This section determines, by PBEsol calculations in VASP, the share of Zr replaced by Hf that brings the mean nearest-neighbour distance of Zr (P6/mmm) to 2.9515 Å with a tolerance of 0.0020 Å. The set of permitted settings is limited to 0, 16.7, 50 and 83.3 %, and any run must use one of these.

A first calculation at 16.7 % returns 2.9427 Å. The value is too low. With only one point there is no indication of direction, so a second run follows at 0 %, giving 2.9520 Å. This falls within tolerance, so the search is complete after two runs.